**Matching a wanted defect formation energy within a set of strontium vacancies**

Using Quantum ESPRESSO with PBE, we calculate the defect formation energy of 15 strontium vacancies one at a time, until one reaches 9.381 eV within 0.400 eV.

The following table gives the outward shift of the neighbours for each candidate, as obtained in earlier calculations.

<table>
<tr><th>candidate</th><th>crystal structure</th><th>defect</th><th>mean outward shift of neighbours (Å)</th></tr>
<tr><td>SrCaCu2O4</td><td>I4/mmm</td><td>Sr vacancy, cell of 31 atoms</td><td>0.077</td></tr>
<tr><td>Sr3Ti2NbO9</td><td>P4/mmm</td><td>Sr vacancy (site 2 of 2), cell of 29 atoms</td><td>0.064</td></tr>
<tr><td>SrPtSi</td><td>P2_13</td><td>Sr vacancy, cell of 23 atoms</td><td>-0.020</td></tr>
<tr><td>SrI2</td><td>fluorite</td><td>Sr vacancy, cell of 23 atoms</td><td>0.111</td></tr>
<tr><td>BaSrF4</td><td>R-3m</td><td>Sr vacancy, cell of 23 atoms</td><td>0.263</td></tr>
<tr><td>BaSr2P2O8</td><td>R-3m</td><td>Sr vacancy, cell of 25 atoms</td><td>0.056</td></tr>
<tr><td>Sr2Co2O5</td><td>P4/mmm</td><td>Sr vacancy, cell of 35 atoms</td><td>0.056</td></tr>
<tr><td>SrPd2</td><td>cubic Laves</td><td>Sr vacancy, cell of 23 atoms</td><td>-0.066</td></tr>
<tr><td>Sr2Ta2O7</td><td>Fd-3m</td><td>Sr vacancy, cell of 43 atoms</td><td>0.064</td></tr>
<tr><td>SrTiO3</td><td>cubic perovskite</td><td>Sr vacancy, cell of 39 atoms</td><td>0.077</td></tr>
<tr><td>SrAl4</td><td>I4/mmm</td><td>Sr vacancy, cell of 24 atoms</td><td>-0.017</td></tr>
<tr><td>SrO</td><td>rock salt</td><td>Sr vacancy, cell of 31 atoms</td><td>0.198</td></tr>
<tr><td>SrCu5</td><td>P6/mmm</td><td>Sr vacancy, +3% biaxial strain in the (0001) plane, cell of 35 atoms</td><td>-0.016</td></tr>
<tr><td>Sr3Mg2Zr3</td><td>P-4m2</td><td>Sr vacancy (14-fold site), cell of 31 atoms</td><td>-0.043</td></tr>
<tr><td>CsSrCl3</td><td>Cmcm</td><td>Sr vacancy, cell of 29 atoms</td><td>0.463</td></tr>
</table>

Among strontium vacancies, a larger outward shift of the neighbours has mostly gone together with a higher defect formation energy in earlier results. This helps us decide which candidate to try next.

1. For the Sr vacancy in SrAl4, the first crystal we calculate, the defect formation energy is 2.609 eV.
2. The result is below the target. We therefore choose a candidate with a larger outward shift of the neighbours, namely the Sr vacancy in SrO at 0.198 Å, and obtain 1.763 eV.
3. The result for the Sr vacancy in SrO moved away from the target, against the rule of thumb, so the outward shift of the neighbours is not all that counts. We continue the search. We are below the target, and a crystal with a larger outward shift of the neighbours comes next: the Sr vacancy in CsSrCl3, at 0.463 Å. Its result is 9.473 eV.

With this, the target of 9.381 eV is met, and the search among the crystals ends.